The aim was to find the biaxial strain in its plane at which the film height of Sn4Te4Se3S (single layer) reached 3.449 Å, within 0.004 Å. Each run was a PBE calculation in VASP 6.6.1. Only -1, 0, +1 and +2 % were available as settings for the runs.

A first run was made at 0 %, giving 3.425 Å.

The value fell short of the target, and one run alone gave no direction. A run at -1 % followed and gave 3.449 Å. This met the target within the tolerance. In all, two runs were made.